This protocol describes a search for the biaxial strain in the (100) plane at which the band gap of TaNbAl2O8 (Pnc2) equals 2.91 eV within 0.01 eV. All runs use PBEsol in VASP. No settings other than -0.75, 0, +0.75 and +1.5 % can be used for a run.

The starting point is 0 %, with a result of 2.96 eV.

That is too high. With one run we cannot tell which way to go, so a second run is made at -0.75 %. It gives 2.99 eV.

A straight line through the last two runs reaches the target at about +1.25 %. The nearest available setting is +1.5 %, which gives 2.87 eV.

From a linear estimate through the two most recent runs, the target should lie at about +0.75 %. The next run is at +0.75 %, the nearest available setting, and gives 2.91 eV.

The target is reached within the tolerance after four runs, and the search is complete.